### ZrHfPb2O6 (R3m): which pressure gave the volume per atom we were after

We used VASP with PBE to work out which pressure gave ZrHfPb2O6 (R3m) a volume per atom of 14.816 Å³, allowing 0.030 Å³ either way. Only the settings 0, 1.5, 3 and 6 GPa are admissible for the calculations.

The first run, at 3 GPa, gave 14.494 Å³. Since pressure lowers the volume per atom, and our value was too low, we went to 1.5 GPa next. It came out at 14.656 Å³.

The linear estimate from the last two runs put the target at about 0.0 GPa, so we went to 0 GPa, the nearest available setting. That gave 14.830 Å³. That fell inside the tolerance, and we were done after three runs.

All of the runs from above are collected in the table below, first to last.

```
pressure (GPa)  volume per atom (Å³)
3                             14.494
1.5                           14.656
0                             14.830
```